**Identifying a crystal with a specified ionisation energy among films that contain fluorine**

The aim was to find which of 15 films that contain fluorine has an ionisation energy of 9.0 eV, within 0.1 eV. Candidates were calculated one after another using PBEsol in SIESTA. Previous calculations give the mean nearest-neighbour distance of all candidates. They are summarised in the table that follows.

| candidate | crystal structure | film | mean nearest-neighbour distance (Å) |
|---|---|---|---|
| Cs2PtBr4F2(110) | – | 8 Å, F at the surface | 2.4685 |
| Na2ClF(110) | P4/mmm | 5.3 Å | 2.4159 |
| ZnCdPF(11-20) | P-6m2 | 8.1 Å | 2.3255 |
| CsSO2F(010) | Pnma | 12.6 Å | 1.8654 |
| SrF2(311) | fluorite | 8.8 Å | 2.3573 |
| BaSrF4(11-20) | R-3m | 4.3 Å | 2.4156 |
| NaF(001) | rock salt | 11.6 Å | 2.3176 |
| PbF2(001) | P4_12_12 | 12.1 Å | 2.3722 |
| MgZnF4(100) | P-42_1m | 4.7 Å | 1.9514 |
| BaSrI2F2(11-20) | R-3m | 8.5 Å | 2.8271 |
| CdF2(110) | fluorite | 7.7 Å | 2.2823 |
| CsAsF6(11-20) | R-3 | 7.4 Å | 1.9455 |
| CaHfO2F2(11-20) | R3m | 7.4 Å | 2.0731 |
| Si4F(111) | – | 13 Å, H-capped, F at the surface | 2.0716 |
| KF(001) | rock salt | 13.6 Å | 2.6242 |

Among films that contain fluorine, a larger mean nearest-neighbour distance mostly goes with a lower ionisation energy, according to earlier results. We use this to guide the search. The first calculation, for ZnCdPF(11-20), gave 5.0 eV. Since the value was below the target, we chose a crystal with a smaller mean nearest-neighbour distance. The choice was CsAsF6(11-20), at 1.9455 Å, which gave 9.2 eV. A straight line through the last two results puts the target at a mean nearest-neighbour distance of about 1.9636 Å. Of the remaining candidates, MgZnF4(100) comes nearest, at 1.9514 Å, and it gave 8.6 eV. After three runs, no candidate met the search criterion. The values obtained, together with the selection rule, place the mean nearest-neighbour distance of the sought crystal between 1.9455 Å and 1.9514 Å. No remaining untested crystal has a mean nearest-neighbour distance in that range. The nearest value, 9.2 eV, was obtained for CsAsF6(11-20).